The target is a minimum direct gap of 4.705 eV for K2TeOF4 (Cmcm), within 0.010 eV, and the variable to adjust is the pressure. Each run was a calculation with PBE in GPAW. Before these calculations, the structures were relaxed using a different method, r2SCAN. Because the available runs cover just 0, 1.5, 3 and 4.5 GPa, the question can only be answered to the resolution of these settings.

Starting at 0 GPa gives a value of 4.928 eV.

The first run used the setting at one end of the available range, and the value it gave was too high. This meant that only the settings on one side of it were left to try, so the next run used 1.5 GPa, which gave 4.846 eV.

The last two runs, joined by a straight line, point to about 4.1 GPa. At 4.5 GPa, the closest setting to that, the value is 4.709 eV.

This is close enough to 4.705 eV to meet the tolerance, and so the search ended.